Calculations with HSE06@PBE in GPAW determine which strain along [001] under uniaxial stress brings the band gap of PbClF (P4/nmm) to 4.533 eV, within 0.004 eV. The structures used here come from a prior relaxation with PBEsol. The available settings are restricted to -4.5, -3, -1.5 and 0 %.

The first run, at -1.5 %, gives 4.481 eV. Since the value is too low and its dependence on the setting is not yet known, a second run is made at -4.5 %. It gives 4.532 eV. The value is within the tolerance. The search ends.